The aim is a crystal with a formation energy of -0.624 eV/atom, within 0.020 eV/atom, chosen from 11 crystals of space group I-42d. Candidates are calculated one by one with SevenNet-0 in SevenNet.

The table below lists the volume per atom of every candidate, taken from earlier calculations.

```
candidate,volume per atom (Å³)
MnCdS2,23.9
Ga2GeSe,24.6
SiSn3,25.9
ZnBeSe2,20.4
LiGaS2,20.5
MgGeAs2,25.5
InAgSe2,29.1
ZnGeAs2,23.5
MnCdSe2,27.8
MnCdTe2,34.1
SiS2,23.2
```

Earlier results tell me that, for crystals of space group I-42d, the formation energy mostly follows the volume per atom. This guides which candidate I try next.

My first choice is MgGeAs2, with a result of -0.289 eV/atom. Too high, then. I move to ZnBeSe2, whose volume per atom is smaller at 20.4 Å³, and get -0.747 eV/atom. From a linear estimate based on the last two results, the target should lie near a volume per atom of 21.8 Å³. The closest remaining candidate is LiGaS2 (20.5 Å³). It gives -1.027 eV/atom. The result for LiGaS2 moved away from the target, against the rule of thumb, so the volume per atom is not all that matters. I carry on with the search. Since the value lies below the target, I choose a crystal with a larger volume per atom. This is Ga2GeSe (24.6 Å³), which gives -0.299 eV/atom. Drawing a straight line through the two latest points, I expect the target at a volume per atom of about 22.8 Å³. I take SiS2, at 23.2 Å³, the nearest one left, and obtain -0.637 eV/atom. This is near enough to -0.624 eV/atom, and I take this crystal as the one sought.